This section finds the strain along [11-20] under uniaxial stress at which AlGa2InO6 (R3) has a volume per atom of 10.055 Å³, within 0.005 Å³. The runs use MACE-MPA-0+D3(BJ) in MACE 0.3.16. The calculations cover only the settings -3, -2, -1 and 0 %.

The first run, at -1 %, gives 10.119 Å³.

The next run uses -3 % and gives 10.053 Å³. This choice follows from the last result, which was too high, and from the fact that stretching a crystal usually gives it more volume.

That is within the tolerance, so no further run is needed.